The aim is to find the share of Zn replaced by Cd at which Mg3Zn5S8 (Pm) has a band gap of 1.70 eV, within 0.03 eV. Method: LDA in GPAW. The search is limited to 0, 20, 60, 80 and 100 %, as runs at other settings are not possible.

A run at 60 % yields 1.79 eV. The result is too high, and a single run cannot tell which way to move. At 20 % it is 2.03 eV. By a straight line through the last two points, the target lies at about 75 %. 80 % is the nearest setting and gives 1.69 eV. Close enough to the target. Search finished after three runs.